## Locating the strain along [100] under uniaxial stress that yields the required minimum direct gap in Si3Ge (P2/m)

At which strain along [100] under uniaxial stress does the minimum direct gap of Si3Ge (P2/m) come to 0.518 eV, within 0.005 eV? Calculations with PBE, run in CP2K 2026.2, are used to find out. Calculations are available only at -1, -0.5, 0, +0.5 and +1 %.

The search begins at 0 %, which gives 0.497 eV. Too low, but with only one point the direction is unclear. A second run at +0.5 % gives 0.520 eV.

As this is within the tolerance around the target, the search ends. An interpolation between the runs puts the point of exactly 0.518 eV at roughly +0.457 %.